## A search among crystals of 5 elements for a chosen minimum direct gap

The task: among 10 crystals of 5 elements, find one with a minimum direct gap of 2.642 eV, within 0.100 eV. Each candidate is calculated in turn with WC in GPAW. The structures were relaxed beforehand with PBE, a different method. For every candidate, the mean atomic mass is known in advance:

| candidate | structure | mean atomic mass (u) |
|---|---|---|
| NaLiTaNbO6 | C2 | 40.0 |
| KZrTiBiO6 | Cm | 48.3 |
| Sc2GaInCd2O8 | C2/m | 44.8 |
| LiTaNbAgO6 | C2 | 48.5 |
| RbBe2BO3F2 | R32 | 22.3 |
| NaZrTiBiO6 | Cm | 46.7 |
| KSrCO3F | P-6m2 | 29.4 |
| HfSiGe3SnN8 | Pm | 46.8 |
| LiZrTiBiO6 | Cm | 45.1 |
| RbHg2BO3F2 | R32 | 64.8 |

For crystals of 5 elements, earlier results help. When the mean atomic mass is higher, the minimum direct gap is mostly smaller. The choice follows this trend.

The first candidate is LiZrTiBiO6. Its minimum direct gap comes out at 3.179 eV. That is too high. So a crystal with a higher mean atomic mass comes next: LiTaNbAgO6, whose mean atomic mass is 48.5 u. It gives 2.575 eV. The result matches 2.642 eV within the tolerance. The search among the crystals stops here.